I want the share of Ti replaced by Zr at which TiMo2 (Fmmm) has a lattice parameter b of 4.537 Å, to within 0.002 Å. To find it, I run PBEsol calculations in VASP. For the calculations, I am limited to 0, 8.33, 12.5 and 25 %.

The first run, at 25 %, gives 4.557 Å. Starting from the extreme setting gave a value that is too high, so I move inward to 8.33 %. The result is 4.521 Å. From the last two points, a straight line gives roughly 15.7 %. The closest setting I can use is 12.5 %, and it gives 4.537 Å. The result lies within the tolerance, and I end the search.